Of 10 crystals that contain phosphorus, one is sought whose effective electron mass is 0.07 mₑ, within 0.01 mₑ. Runs use PBEsol in the unnamed plane-wave code, one candidate after another.

Earlier calculations give the minimum direct gap of each candidate, as listed below.

```
candidate    structure  minimum direct gap (eV)
Al2In3As2P3        R3m                    0.658
Al2In4As5P        P3m1                    0.313
SrMg2AsP          P4mm                    1.629
K4CdP2            R-3m                    0.964
Ga2AsP          Pmn2_1                    1.031
B3SbAsP             Cm                    0.977
Al2Ga4As3P3       P3m1                    0.982
AlGaIn3P5           Cm                    1.115
Ga2CuPS2         I-4m2                    0.415
B4PN3            P-43m                    1.516
```

For crystals that contain phosphorus, earlier results link a larger minimum direct gap with a larger effective electron mass in most cases. That trend steers the choice of candidate.

1. The search starts with B4PN3, whose effective electron mass comes out at 0.35 mₑ.
2. That is too high, so next comes a crystal with a smaller minimum direct gap: Al2In3As2P3, at 0.658 eV. It gives 0.07 mₑ.

The crystal matches the target of 0.07 mₑ, so no further crystals need checking.